Finding a crystal with a specified formation energy among crystals of space group P3m1 that contain sulfur

The goal is a crystal with a formation energy of -0.5957 eV/atom, within 0.0500 eV/atom. The candidates are 13 crystals of space group P3m1 that contain sulfur. We compute them one after another with PBEsol in the unnamed plane-wave code. For each candidate, the volume per atom is known from previous calculations. These values are shown below.

| candidate | volume per atom (Å³) |
|---|---|
| Hg3TeSeS | 29.4 |
| MgZn3Se2S2 | 21.6 |
| MgZnS2 | 20.9 |
| La2HSeSF | 18.9 |
| LiVSO | 11.0 |
| MgZn3SeS3 | 20.8 |
| Mg2Cd4SeS5 | 24.5 |
| CdZnS2 | 21.9 |
| Zn8Se3S5 | 20.4 |
| Cd5HgSe3S3 | 26.5 |
| Mg2Zn2TeS3 | 23.0 |
| Cd4Te2SeS | 30.1 |
| Zn5HgTe5S | 27.4 |

The choice of candidates follows a trend in earlier results for crystals of space group P3m1 that contain sulfur. There, a larger volume per atom mostly comes with a higher formation energy. The first candidate is Hg3TeSeS. Its formation energy comes out as -0.1566 eV/atom. The value lies above the target, so we move to a smaller volume per atom. Cd5HgSe3S3 has 26.5 Å³ and gives -0.5328 eV/atom. The result is too high. We therefore pick a crystal with a smaller volume per atom: Mg2Cd4SeS5, at 24.5 Å³. It gives -0.8816 eV/atom. A total of three runs did not yield the wanted crystal. The search rule, together with these results, points to a volume per atom between 24.5 Å³ and 26.5 Å³. None of the untried candidates has a volume per atom within these bounds. The result closest to the target was that of Cd5HgSe3S3, at -0.5328 eV/atom.